This search concerns NbN (rock salt). We want the pressure at which its change in volume per atom is −1.76 %, within 0.10 %. All runs use PET-OMat-S in UPET. The available settings are 2.5, 5, 7.5 and 10 GPa. No other values can be used.

We start at 2.5 GPa. The result is −0.91 %.

Our first run took an end setting. The value came out too high. So we can only move in one direction. We try 7.5 GPa and get −2.56 %.

A linear estimate from the last two runs gives about 5.1 GPa. The nearest setting available is 5 GPa. There we get −1.77 %.

This lies within the tolerance. The search took three runs.

For reference, the table below lists the runs in the order in which they were carried out.

| pressure (GPa) | change in volume (%) |
|---|---|
| 2.5 | −0.91 |
| 7.5 | −2.56 |
| 5 | −1.77 |